For SrSnS3 (R3m), the task is to find the pressure at which the density comes to 4.04 g/cm³, give or take 0.02 g/cm³. The runs were done with PBE in CP2K 2026.2. One thing to be aware of is that the setting cannot be varied freely. Runs are possible at 0, 1, 2 and 3 GPa and at no other values.

The first run, at 0 GPa, gives 4.01 g/cm³. The current result is too low, and pressure raises the density. Putting those two together, the next setting to try was 1 GPa. It gave 4.09 g/cm³. Neither 0 GPa nor 1 GPa gives a value within the tolerance, although the target of 4.04 g/cm³ lies between their results and they are adjacent settings. The closest is 0 GPa, with 4.01 g/cm³. A linear estimate places the target at about 0.4 GPa.